We ask what biaxial strain in the (001) plane brings the minimum direct gap of GeSnO4 (P2_1/c) to 0.63 eV, allowing a deviation of 0.01 eV. The answer is sought through calculations with revPBE+D3 in SIESTA 5.4.2. It should be said that the structures were not relaxed in these calculations but had been relaxed beforehand with PBE. It should be kept in mind that the available settings are restricted to -0.5, 0, +0.5 and +1 %, and no calculation can be performed between or beyond them.

We begin at 0 %, where the calculation gives 0.58 eV. This is too low, and since a single run does not show which way to go, a second run is made at +0.5 %. It gives 0.54 eV.

A straight line through the last two runs reaches the target at about -0.63 %. The nearest available setting is -0.5 %, which gives 0.63 eV. The result falls within the tolerance of the target, and the search is complete after three runs.